### Screening crystals that contain gallium by formation energy

This search goes through 9 crystals that contain gallium looking for a formation energy of -0.3884 eV/atom (tolerance 0.0600 eV/atom). Each candidate is calculated on its own, using PBEsol in CP2K. From earlier calculations we already know the mean nearest-neighbour distance for every candidate. Here they are:

| candidate | structure | mean nearest-neighbour distance (Å) |
|---|---|---|
| GaIn3O6 | Cm | 2.0324 |
| Ga4InP5 | R3m | 2.3761 |
| LiGa2Ru | Heusler | 2.6019 |
| Al3GaO6 | R-3 | 1.8717 |
| Al3Ga2InP6 | Cm | 2.3812 |
| Ga2InSb2As | I-4m2 | 2.6259 |
| GaN | rock salt | 2.1224 |
| Al3Ga2InN6 | Cm | 1.9256 |
| GaAs | zinc blende | 2.4714 |

Earlier results for crystals that contain gallium show that those with a larger mean nearest-neighbour distance mostly have a higher formation energy, which helps pick the next candidate.

Starting with LiGa2Ru: -0.3238 eV/atom. Since the value exceeds the target, the next candidate is GaAs, whose mean nearest-neighbour distance is smaller at 2.4714 Å. Its result is -0.3063 eV/atom. Not what the rule of thumb predicted: GaAs is further off. Mean nearest-neighbour distance isn't everything here. On to the next. Since the value exceeds the target, the next candidate is Ga4InP5, whose mean nearest-neighbour distance is smaller at 2.3761 Å. Its result is -0.3538 eV/atom. That settles it: this is the crystal we were looking for.